Identification of a crystal of prescribed density of states near the Fermi level among crystals of space group P-6m2

Among 10 crystals of space group P-6m2, a crystal with a density of states near the Fermi level of 0.63 states/eV per atom (tolerance 0.03 states/eV per atom) is sought. Candidates are calculated one after the other with PBE+D3(BJ) using the unnamed code.

Values of the mean nearest-neighbour distance are available for all candidates from earlier calculations. They are set out in the following table.

| candidate | mean nearest-neighbour distance (Å) |
|---|---|
| TaMoSe2S2 | 2.496 |
| TiNbS4 | 2.447 |
| HfTaSe4 | 2.637 |
| TaWSe4 | 2.563 |
| ScNbTe4 | 2.853 |
| TiMoSe4 | 2.539 |
| ZnSiN2 | 1.811 |
| ReWTe2S2 | 2.557 |
| NaGaTeSe | 2.648 |
| ZrReS4 | 2.475 |

In earlier results for crystals of space group P-6m2, the mean nearest-neighbour distance and the density of states near the Fermi level mostly rise together: a larger mean nearest-neighbour distance is accompanied by a higher density of states near the Fermi level. The choice of candidates follows this trend.

A first calculation is made for TaWSe4, giving 0.41 states/eV per atom. The value falls short of the target. Next, NaGaTeSe is chosen for its larger mean nearest-neighbour distance (2.648 Å), and 0.99 states/eV per atom is obtained. As the value lies above the target, HfTaSe4 is selected, having a smaller mean nearest-neighbour distance of 2.637 Å. It gives 0.52 states/eV per atom. On the basis of the results obtained and the rule by which the search was guided, the wanted crystal is expected to have a mean nearest-neighbour distance between 2.637 Å and 2.648 Å. No untried candidate falls within this range, and the search is therefore closed without a match. The closest result, 0.52 states/eV per atom, was obtained for HfTaSe4.